This search concerned the biaxial strain in the (110) plane needed for ScN (rock salt) to reach a mean nearest-neighbour distance of 2.2319 Å, within 0.0010 Å. The mean nearest-neighbour distance was calculated with HSE06, using VASP 6.6.1. Only the settings -0.75, 0, +0.75 and +1.5 % were available for the runs.

The first value obtained, at +0.75 %, was 2.2538 Å.

Because stretching a crystal usually moves its atoms apart, and the value obtained so far was too high, the appropriate next setting was 0 %. It gave 2.2488 Å.

The change had been in the right direction but too small, so −0.75 % was tried next and gave 2.2320 Å.

The search was complete after three runs, with 2.2320 Å at −0.75 % meeting the target of 2.2319 Å.